### CdTe (wurtzite): biaxial strain in the (10-10) plane needed for a given density

The biaxial strain in the (10-10) plane is sought at which the density of CdTe (wurtzite) comes to 5.84 g/cm³, to within 0.01 g/cm³. Runs use PBEsol with GPAW. The answer is limited to the computed settings, which are -1.6, -0.8, 0, +0.8 and +1.6 %.

The first run, at 0 %, gives 5.88 g/cm³. So far the value is too high. It is known that stretching a crystal usually lowers its density. Accordingly +1.6 % is tried next and yields 5.79 g/cm³.

Drawing a straight line through the last two runs puts the target near +0.71 %. The closest available setting is +0.8 %, which gives 5.84 g/cm³. With this run the target of 5.84 g/cm³ is reached within the tolerance, after three runs in all.

Below is a list of all runs, in the order in which they were made.

```json
[
  {"strain (%)": 0, "density (g/cm³)": 5.88},
  {"strain (%)": 1.6, "density (g/cm³)": 5.79},
  {"strain (%)": 0.8, "density (g/cm³)": 5.84}
]
```